**Which thickness of a film with (11-20) faces gives ZnSiN2 (R3m) the surface energy I wanted**

At what thickness of a film with (11-20) faces does ZnSiN2 (R3m) reach a surface energy of 0.974 J/m², within 0.020 J/m²? I worked it out with PET-OMat-S calculations in UPET. The only settings I can do runs at are 4.6, 6.2, 7.7 and 9.3 Å.

My first run was at 7.7 Å, which gives 1.056 J/m². The value is above the target, and with a single point I can't tell the direction, so I tried 4.6 Å next, which gives 1.315 J/m². Wrong direction. Going to 9.3 Å, on the other side, gives 0.987 J/m². That meets the target within the tolerance, after three runs.